Runs with BLYP in the unnamed plane-wave code are used to locate the volume per atom at which the pressure of Mg (bcc) equals 1.3 GPa, within 0.3 GPa. The calculations can be done at 21.621, 22.561, 23.501, 24.441, 25.381 and 26.321 Å³ and at no other settings.

Starting at 26.321 Å³, the result is -2.6 GPa. Current value: too low. Since a smaller volume means a higher pressure, the next setting is 23.501 Å³. Result: 0.0 GPa. Not yet far enough. Continuing in the same direction to 22.561 Å³ gives 1.3 GPa. That meets the target 1.3 GPa within tolerance. Search stopped after three runs.